Task: find the strain along [111] under uniaxial stress at which the mean nearest-neighbour distance of ZnIn2S4 (spinel) reaches 2.4079 Å, within 0.0007 Å. Calculations use LDA in VASP 6.6.1. Only -1.6, -0.8, 0, +0.8 and +1.6 % are available as settings for the runs.

Starting at +0.8 %, the result is 2.4113 Å. Status: the value is too high. It is known that stretching a crystal usually moves its atoms apart. Setting 0 % lies on the side this indicates, and its result is 2.4082 Å. This is within tolerance of the target, and the search ends.